The goal is a band gap of 0.286 eV, within 0.060 eV, among 9 crystals that contain germanium. The candidates are calculated one by one with rev-vdW-DF2 in VASP. The geometries were taken from an earlier relaxation with r2SCAN+rVV10. The mean atomic mass is already known for every candidate and is listed below.

```json
[
  {"candidate": "MgGe3Sn2O6", "structure": "Pmm2", "mean atomic mass (u)": 48},
  {"candidate": "ScGa3GeTe7", "structure": "P3m1", "mean atomic mass (u)": 102},
  {"candidate": "MgGe4SnO6", "structure": "Pmm2", "mean atomic mass (u)": 44},
  {"candidate": "ZnGe4PbN2", "structure": "P-6m2", "mean atomic mass (u)": 74},
  {"candidate": "MgGeSn4O6", "structure": "Pmm2", "mean atomic mass (u)": 56},
  {"candidate": "YGa3GeTe7", "structure": "P3m1", "mean atomic mass (u)": 105},
  {"candidate": "GeBiSbTe4", "structure": "R3m", "mean atomic mass (u)": 131},
  {"candidate": "HfTi2GeO8", "structure": "Pmm2", "mean atomic mass (u)": 40},
  {"candidate": "ZnGeO2", "structure": "P4mm", "mean atomic mass (u)": 43}
]
```

For crystals that contain germanium, earlier results suggest that the mean atomic mass and the band gap mostly move in opposite directions, so those with a higher mean atomic mass tend to have a smaller band gap. This guides the choice. Starting with HfTi2GeO8, the band gap is 2.246 eV. The target lies below this value. The next crystal should have a higher mean atomic mass, and GeBiSbTe4, at 131 u, is chosen. Its result is 0.322 eV. That matches the target of 0.286 eV closely enough, and this crystal is the one the search was after.